## Finding the share of Se replaced by Te that gives ZnCd3Se4 (P-43m) the maximum zone-centre vibration frequency we want

The question here is simple: which share of Se replaced by Te gives ZnCd3Se4 (P-43m) a maximum zone-centre vibration frequency of 153.08 cm⁻¹, to within 1.00 cm⁻¹? We answer it step by step with PBE calculations in VASP. Each calculation has to use one of the settings listed here: 0, 25, 50, 75 and 100 %.

At 0 %, the first run comes out at 181.29 cm⁻¹. Our first run sat at one end of the range of settings, and the value it gave was too high. The only way forward is towards the other end, so we try 50 % next and obtain 169.55 cm⁻¹. Since the last step did not go far enough, we carry on in the same direction to 100 % and obtain 152.51 cm⁻¹. This is within the tolerance, so the search ends here. If we interpolate between runs, the value would be exactly 153.08 cm⁻¹ at roughly 98.3 %.